### Target electron affinity in films with (001) faces that contain chlorine: a candidate search

For 11 films with (001) faces that contain chlorine, the aim is to find one with an electron affinity of 2.74 eV (tolerance 0.10 eV). The electron affinity was obtained one candidate at a time, using PBEsol in GPAW 26.7.0.

From earlier calculations, mean nearest-neighbour distance is available for every candidate and is given in the table below.

| candidate | crystal structure | film | mean nearest-neighbour distance (Å) |
|---|---|---|---|
| Rb2CuBr2Cl2(001) | Cmce | 3.6 Å | 2.56 |
| KCl(001) | rock salt | 9.4 Å | 3.10 |
| CsCl(001) | rock salt | 13.8 Å | 3.41 |
| LiAgCl2(001) | – | 11 Å, Li at the surface | 2.54 |
| CsAgCl2(001) | Cmcm | 11.1 Å | 2.74 |
| CdBiS2Cl(001) | Pnma | 12.5 Å | 2.56 |
| CuAgCl2(001) | – | 11 Å, Cu at the surface | 2.45 |
| KNaCl2(001) | – | 12 Å, Na at the surface | 2.88 |
| K2Na3Cl5(001) | – | 14 Å, K at the surface | 2.80 |
| NaAgCl2(001) | – | 11 Å, Na at the surface | 2.72 |
| Na3Li2Cl5(001) | – | 14 Å, Li at the surface | 2.61 |

Earlier results for films with (001) faces that contain chlorine indicate that those with a larger mean nearest-neighbour distance mostly have a smaller electron affinity, and the choice was guided by this.

Starting with Rb2CuBr2Cl2(001), a value of 4.93 eV is found.

The value is too high. A candidate with a larger mean nearest-neighbour distance, KCl(001) at 3.10 Å, was calculated next and yields 1.22 eV.

From a straight line through the two most recent results, a mean nearest-neighbour distance of about 2.88 Å is expected to meet the target. KNaCl2(001), with 2.88 Å, is nearest among those left and yields 2.16 eV.

The linear estimate based on the last two points gives a mean nearest-neighbour distance of about 2.74 Å. Among the candidates not yet calculated, CsAgCl2(001) is closest at 2.74 Å. It gives 2.76 eV.

The search therefore stops here, since this is the crystal that was sought.